This brief searches 8 crystals of space group Cmmm for one whose effective hole mass is 0.4 mₑ, to within 0.1 mₑ. Each candidate is calculated in turn with LAK, using VASP.

Earlier calculations give the minimum direct gap for every candidate, as shown in the table.

```
candidate  minimum direct gap (eV)
YTaO4                         3.26
ScSbO4                        2.48
Sc2AlInN4                     1.58
YNbO4                         2.86
ScAsO4                        1.61
TiSiO4                        1.61
ScTaO4                        3.15
HfGeO4                        2.50
```

Earlier results for crystals of space group Cmmm show that those with a larger minimum direct gap mostly have a larger effective hole mass. This guides the choice of candidates. The first candidate is ScSbO4, and its effective hole mass comes out as 1.7 mₑ. Too high. A smaller minimum direct gap should help, so Sc2AlInN4 (1.58 eV) comes next and yields 0.4 mₑ. This crystal is the one that was looked for, and the search ends here.